**A search of crystals of three elements for a target volume per atom**

Our question is which of 15 crystals of three elements has a volume per atom equal to 9.4 Å³, within a tolerance of 0.8 Å³. We answer it by calculating one candidate at a time, with PBE in the unnamed code.

For every candidate the mean atomic mass is already known, as listed in the following table.

| candidate | structure | mean atomic mass (u) |
|---|---|---|
| Al2GaP3 | P6_3mc | 36.1 |
| LaLu2N3 | P-3m1 | 88.5 |
| TiCl2F | P-6m2 | 34.4 |
| ScGaO | P4/nmm | 43.6 |
| PtSi3Ge2 | Cmmm | 70.8 |
| Si3Bi2Te2 | I4/mmm | 108.2 |
| KBaI3 | cubic perovskite | 111.4 |
| ZrWN2 | P-6m2 | 75.8 |
| BiAsTe2 | R-3m | 134.8 |
| Ga2SiS | P-4m2 | 49.9 |
| Ta2SiO3 | P6mm | 73.0 |
| BaBe5H10 | Pm | 12.0 |
| ZrSiO | P4/nmm | 45.1 |
| Ga3SbAs2 | P3m1 | 80.1 |
| MgCd2O3 | Cmc2_1 | 49.5 |

Within crystals of three elements, earlier results show that the volume per atom is mostly larger when the mean atomic mass is higher. This observation guides the choice that follows.

The first candidate is ScGaO, with a calculated volume per atom of 16.2 Å³. The result exceeds the target. Following the rule of thumb, we move to a lower mean atomic mass and calculate Al2GaP3, whose mean atomic mass is 36.1 u. The result is 20.9 Å³. Contrary to the rule of thumb, Al2GaP3 moves the result away from the target. We should keep in mind that other factors besides the mean atomic mass play a part. We are above the target, so we look for a lower mean atomic mass. The choice falls on BaBe5H10, with 12.0 u, which gives 9.1 Å³. This crystal meets the target within the tolerance, which concludes the search.